# On the pressure required for a given lattice parameter c of RbPbI2Br (P4/mmm)

The aim was a lattice parameter c of 5.711 Å for RbPbI2Br (P4/mmm), to within 0.010 Å, by adjusting the pressure. The calculations used PBE in VASP 6.6.1. Calculations can only be run at the following settings: 0, 1, 2 and 3 GPa.

At 1 GPa, the calculation gives 5.857 Å. At this point the result is too high. It is known that pressure usually shortens the lattice parameters, so the search moves to 2 GPa. This gives 5.777 Å.

A straight line through the last two runs reaches the target at about 2.8 GPa. The nearest available setting is 3 GPa, which gave 5.710 Å. That is close enough to the target of 5.711 Å, and the search concludes after three runs.